For ZrTi7N4 (Cm), we look for the biaxial strain in the (001) plane that gives a density of 5.254 g/cm³ (within 0.010 g/cm³). Calculations with PW91 in SIESTA will tell us. The answer must come from the settings we can actually run. Those are -2, -1, 0, +1 and +2 %, and only those.

The first run is at +1 %. It gives 5.098 g/cm³. So far the value is too low. Since stretching a crystal usually lowers its density, the search moves to -1 %. That run gives 5.202 g/cm³.

Draw a straight line through the last two runs. It reaches the target at about -2.0 %. The nearest available setting is -2 %. It gives 5.253 g/cm³. That does it. The setting -2 % gives 5.253 g/cm³, which meets the target of 5.254 g/cm³, after three runs.